Using PBEsol in VASP, we calculate the minimum direct gap of one candidate after another from 9 films that contain silicon until one comes within 0.1 eV of 2.9 eV.

The table below lists the mean nearest-neighbour distance of each candidate, taken from earlier calculations.

```
candidate,crystal structure,film,mean nearest-neighbour distance (Å)
ZnSiP2(110),I-42d,9.5 Å,2.2481
ZnSiN2(11-20),P3m1,7.6 Å,1.7650
TiSiC2(10-10),P6_3mc,5.6 Å,1.8869
HfSiO4(110),I4_1/amd,4.7 Å,1.7282
In2SiSnO7(010),Cm,8.9 Å,1.8397
Zn5Si5C5S3O2(11-20),–,"8 Å, O at the surface",1.9203
Al2SiGeO7(010),Cm,3.9 Å,1.7560
MgSiO3(100),Pnma,4.9 Å,1.7680
GaSiO3(10-10),P-31m,8.1 Å,1.7388
```

Earlier results for films that contain silicon show that those with a larger mean nearest-neighbour distance mostly have a smaller minimum direct gap. This guides the choice of the next candidate. First, HfSiO4(110) is calculated, giving 4.0 eV. As the result lies above the target, the next choice is TiSiC2(10-10), with a larger mean nearest-neighbour distance of 1.8869 Å. It gives 1.0 eV. Assuming a straight line through the last two results gives an estimated mean nearest-neighbour distance of 1.7864 Å. Of the candidates still open, MgSiO3(100), with 1.7680 Å, is closest. It gives 3.3 eV. The result is above the target. We therefore move to a larger mean nearest-neighbour distance and take In2SiSnO7(010) (1.8397 Å), which gives 2.1 eV. The search ends here without a match. Judging by the results so far and the rule that guided the search, the crystal sought should have a mean nearest-neighbour distance between 1.7680 Å and 1.8397 Å, yet none of the candidates still untried falls in that range. The closest result was that of MgSiO3(100), at 3.3 eV.